We search for the pressure that brings the density of Nb2Pb4O9 (P-3m1) to 7.933 g/cm³ ± 0.040 g/cm³. All runs use SevenNet-0 in SevenNet 0.13.0. Only the settings 0, 2, 4 and 8 GPa can be used.

At 8 GPa, the first run gives 8.443 g/cm³. The value so far is too high. Since pressure raises the density, the next setting is 4 GPa. It gives 8.127 g/cm³. A straight line through the last two runs reaches the target at about 1.5 GPa. The nearest available setting is 2 GPa. It gives 7.946 g/cm³. The result meets the target of 7.933 g/cm³ within the tolerance. The search ends after three runs.